**Finding the biaxial strain in the (001) plane at which SiGeSn2 (P-4m2) reaches a given mean nearest-neighbour distance**

Question: which biaxial strain in the (001) plane gives SiGeSn2 (P-4m2) a mean nearest-neighbour distance of 2.6188 Å, to within 0.0010 Å? Runs with VASP at the PBEsol level settle it. No setting other than -1, -0.5, 0, +0.5 and +1 % can be run.

The first run, at 0 %, gives 2.6137 Å.

So far the result is too low, and stretching a crystal usually moves its atoms apart. The search therefore moves to +0.5 %, with 2.6182 Å.

That meets the target: +0.5 % gives 2.6182 Å, after two runs.